Which of the crystals that contain tungsten has the desired band gap?

The aim was to find, among 9 crystals that contain tungsten, a crystal whose band gap is 0.53 eV to within 0.04 eV. Each candidate was calculated separately using r2SCAN in the unnamed plane-wave code. The crystal structures had been relaxed with PBE before these calculations. The mean atomic mass is already known for all candidates:

\begin{tabular}{lrr}
\hline
candidate & structure & mean atomic mass (u) \\
\hline
NbWMo2 & Cmm2 & 117.2 \\
ZrWO5 & I4mm & 50.7 \\
HfWO4 & P-1 & 71.1 \\
ZrMn2WO8 & Amm2 & 42.7 \\
TiWO5 & I4mm & 44.5 \\
NbWO5 & I4mm & 51.0 \\
HfWO4 & Cmmm & 71.1 \\
WMoO6 & Cmmm & 47.0 \\
W2TeO9 & Cmmm & 53.3 \\
\hline
\end{tabular}

The choice of the next candidate is guided by earlier results for crystals that contain tungsten, in which a higher mean atomic mass mostly coincided with a smaller band gap. For the first candidate, HfWO4 (P-1), the band gap comes out as 0.00 eV. Since the result is below the target, I chose a crystal with a lower mean atomic mass, namely NbWO5 (51.0 u), which gave 0.00 eV. The value is too low. Moving to a lower mean atomic mass, the next candidate was ZrMn2WO8, with 42.7 u, and it gave 0.52 eV. This is the crystal in question, and the search ends after three runs.